### Lattice parameter c of La2ScAlO6 (P4/mmm) and the pressure required for a given value

Which pressure gives La2ScAlO6 (P4/mmm) a lattice parameter c of 3.932 Å, to a tolerance of 0.003 Å? Runs with PBE in VASP settle the question. Runs can be performed only at 0, 2, 4, 6 and 8 GPa.

The initial run is made at 0 GPa and gives 3.989 Å. The value so far is too high. Since pressure usually shortens the lattice parameters, the next setting is 2 GPa, which gives 3.974 Å. A straight line through the last two runs reaches the target at about 7.6 GPa. The nearest available setting, 8 GPa, gives 3.931 Å. This falls within the tolerance of the target, so the search ends.

All runs are summarised in the table below, in chronological order.

```
pressure (GPa),c (Å)
0,3.989
2,3.974
8,3.931
```